We seek, among 13 point defects in crystals that contain nitrogen, a crystal whose change in volume per atom is -2.261 %, to within 0.200 %. Candidates are calculated one after another with PET-OMAD-S in UPET 0.3.1.

The table below lists the distance to the site's neighbours of each candidate, as known from earlier calculations.

```
candidate  crystal structure                      defect  mean distance to neighbours (Å)
Ti2NbCN2                P3m1  Se-doped, cell of 24 atoms                             2.43
In6AsN5                   R3                    8.33% Ti                             1.97
WMo3N4                 P-6m2  Cl-doped, cell of 32 atoms                             2.32
NbMo2CN2               P-6m2   B-doped, cell of 24 atoms                             2.20
ZrTiCN                   R3m   B-doped, cell of 28 atoms                             2.25
Zr2N                  rutile                     12.5% O                             2.27
Nb4N3                 I4/mmm   C-doped, cell of 35 atoms                             2.15
HfTi3C3N                 R3m                    16.7% Pb                             2.56
ZrHfCN                  P3m1  Se-doped, cell of 36 atoms                             2.50
YScAlN3                 P3m1                     3.7% Se                             2.52
Zr5C2N3                 R-3m  Cl-doped, cell of 40 atoms                             2.49
V3CN2                  P-3m1   O-doped, cell of 24 atoms                             2.18
NbN                NiAs type                    5.56% Ta                             2.18
```

In earlier results for point defects in crystals that contain nitrogen, the distance to the site's neighbours and the change in volume per atom mostly rise together, so a larger distance to the site's neighbours points to a larger change in volume per atom. This rule informs the choice.

1. For B-doped NbMo2CN2, the first candidate, the calculation yields 0.573 %.
2. Since the value is too high, the next candidate should have a smaller distance to the site's neighbours. For In6AsN5 with 8.33% Ti (1.97 Å), the result is -2.131 %.

The result falls within the tolerance around the target. This crystal is therefore the one looked for, found after two runs.